**Picking a crystal by its change in volume per atom from point defects in crystals that contain nitrogen**

Our task is to find, among 10 point defects in crystals that contain nitrogen, a crystal whose change in volume per atom is 6.1 %, within 0.3 %. We use PBE in VASP and calculate one candidate after another.

Here is the distance to the site's neighbours for each candidate, as found in earlier calculations:

\begin{tabular}{lrrr}
\hline
candidate & crystal structure & defect & mean distance to neighbours (Å) \\
\hline
TiN & rock salt & P-doped, cell of 32 atoms & 2.30 \\
Zr3TiN4 & R-3m & Hf-doped, cell of 32 atoms & 2.24 \\
Al3Ga3As2N4 & Cm & C-doped, cell of 24 atoms & 1.99 \\
Ga3AlN4 & Pmc2\_1 & Sn-doped, cell of 32 atoms & 2.11 \\
Zr2HfCN2 & P3m1 & 25\% P & 2.63 \\
Ti3Nb2C2N3 & R3m & 16.7\% W & 2.17 \\
Ta2N & P-31m & 16.7\% Sb & 2.60 \\
Ti2N & I4\_1/amd & P-doped, cell of 30 atoms & 2.27 \\
Hf3NbN4 & Pm-3m & 8.33\% Zr & 2.29 \\
Ti4AlN5 & R-3m & 6.67\% O & 2.21 \\
\hline
\end{tabular}

We can use a trend seen in earlier results for point defects in crystals that contain nitrogen. Those with a larger distance to the site's neighbours mostly have a larger change in volume per atom, which tells us where to look.

For P-doped TiN, the first one we try, the change in volume per atom is 3.9 %. Since the result is too low, the next candidate should have a larger distance to the site's neighbours. We take Ta2N with 16.7% Sb (2.60 Å) and get 6.1 %. That is the crystal we wanted. The search ends here.